At which biaxial strain in the (001) plane does the volume per atom of Y2Sc2InN5 (I4/mmm) come to 13.37 Å³, within 0.01 Å³? Calculations with SevenNet-l3i5, run in SevenNet, are used to settle this. No runs can be made between the listed settings, which are -0.5, 0, +0.5 and +1 %.

The initial run is made at 0 % and returns 13.28 Å³. It is known that stretching a crystal usually gives it more volume. With the value so far too low, the workflow continues on the side this indicates and calculates +0.5 %, which yields 13.37 Å³. The value is close enough to the target, and the workflow ends the search at this point.